# Tuning the effective hole mass of SiGeO4 (P2_1) by biaxial strain in the (100) plane

Target: effective hole mass of SiGeO4 (P2_1) equal to 2.543 mₑ, tolerance 0.010 mₑ. Variable: biaxial strain in the (100) plane. Method: LDA. Program: GPAW. Prior to these calculations, all structures were relaxed with r2SCAN. Runs are available only at the following settings: -3, -2, -1 and 0 %.

The first run is made at −1 % and gives 2.524 mₑ. Since the value falls short of the target and a single point gives no slope, a run at 0 % follows. Result: 2.576 mₑ. No available setting meets the tolerance. The target of 2.543 mₑ falls between the results for −1 % and 0 %, which are adjacent settings. Closest result: 2.524 mₑ, with −1 %. A straight line between the two results gives the target at approximately −0.6 %.